I want to know at which pressure the band gap of SnC (P6_3mc) reaches 1.07 eV, within 0.02 eV. I answer this with PBEsol calculations in VASP 6.6.1. The available runs cover 0, 3, 6 and 12 GPa and nothing in between.

My first calculation is at 3 GPa. It gives 0.95 eV.

The value is too low. With a single run I cannot tell the direction, so I make a second run at 12 GPa, which gives 1.24 eV.

From a straight line through the last two runs I expect the target near 6.7 GPa, so I go to 6 GPa, the closest available. The result is 1.06 eV.

This lies close enough to the target of 1.07 eV, and I stopped after three runs.